At which pressure does the volume per atom of LaFeAsO (P4/nmm) come to 16.57 Å³? The tolerance is 0.05 Å³. To answer this, I ran WC calculations in SIESTA. The calculations can only be done at 0, 2, 4 and 6 GPa.

The first run, at 0 GPa, gives 16.87 Å³.

So far the result is too high. Since pressure lowers the volume per atom, the next setting should be 4 GPa. The run with 4 GPa gives 16.26 Å³.

I drew a straight line through the last two results. It meets the target at about 2.0 GPa. The nearest setting is 2 GPa, which gives 16.54 Å³.

This is within the tolerance. The search is complete.